Which of 11 crystals of space group P2 has a volume per atom of 32.30 Å³ within 1.00 Å³? To answer this, candidates were calculated one after another using PET-MAD-S 1.6+D3(BJ) as implemented in UPET.

The mean atomic mass of each candidate is already known and is listed below.

| candidate | mean atomic mass (u) |
|---|---|
| TiBr2Cl2 | 55.71 |
| ZrHfF8 | 42.17 |
| HfTiBr8 | 86.56 |
| Zn2AsBr | 71.40 |
| HfSnCl8 | 58.08 |
| HfTiI8 | 124.16 |
| ZrHfI8 | 128.49 |
| ZrHfCl8 | 55.33 |
| HfTiCl8 | 51.00 |
| ZrHfBr8 | 90.89 |
| GaCuW2O8 | 52.41 |

Previous results for crystals of space group P2 show a general tendency for the volume per atom to be larger when the mean atomic mass is higher, and candidates were chosen with this in mind. The calculation for ZrHfF8, the first candidate, gives 12.04 Å³. The result is under the target, so we moved to ZrHfBr8, a crystal with a higher mean atomic mass (90.89 u). Its value is 32.13 Å³. The search thus ends with this crystal, whose value agrees with the target of 32.30 Å³ within the tolerance.